# A target band gap among crystals that contain silicon

Which of 13 crystals that contain silicon reaches a band gap of 6.19 eV, within 0.10 eV? TPSS calculations in VASP test one candidate at a time. The structures were relaxed beforehand with PBEsol, a different method. The mean atomic mass of each candidate is already known:

```
candidate     structure  mean atomic mass (u)
Zr2HfSi3N8           P1                 39.80
HfSiGe2O8          Pmmm                 39.99
ZrHfSiGe           Pmmm                 92.61
LaPd2Si            R-3m                 94.96
Si4SnC5             R3m                 29.11
Si4Ge5Sn          I-4m2                 59.42
In2Si2O7           C2/m                 36.16
Nb2NiIrSi2         R-3m                 82.15
Ti3Co3Si2Ge         P-6                 49.91
Ca2Si2As3Br3         Cm                 60.08
TiSi2C3            P3m1                 23.34
HfSiC2           P6_3mc                 57.65
SiO2             P3_221                 20.03
```

Among crystals that contain silicon, those whose mean atomic mass is higher have mostly shown a smaller band gap in earlier results. The search uses this as a guide. The first candidate, Zr2HfSi3N8, gives 2.64 eV. Since the result falls short of the target, the next candidate is chosen with a lower mean atomic mass. This is TiSi2C3, with a mean atomic mass of 23.34 u, and its calculation yields 0.00 eV. TiSi2C3 breaks the rule of thumb and moves away from the target. Since mean atomic mass is not all that counts, the search goes on. Since the result falls short of the target, the next candidate is chosen with a lower mean atomic mass. This is SiO2, with a mean atomic mass of 20.03 u, and its calculation yields 6.13 eV. The result meets the target of 6.19 eV, which ends the search with this crystal.